**Finding the share of Zr replaced by Hf that gives ZrSnS4 (Imma) a wanted density**

At which share of Zr replaced by Hf does ZrSnS4 (Imma) have a density of 4.78 g/cm³, within 0.06 g/cm³? To find out, we run r2SCAN calculations in VASP at several settings. Here the available settings are 0, 25, 50, 75 and 100 %, and results exist for no others.

Starting at 25 %, the result is 4.18 g/cm³. That lies below the target. To learn which way to move, we add a run at 0 %, which gives 3.91 g/cm³. A straight line through the last two runs reaches the target at about 81 %. The nearest available setting is 75 %, which gives 4.74 g/cm³. That is close enough to the target, and the search is complete after three runs.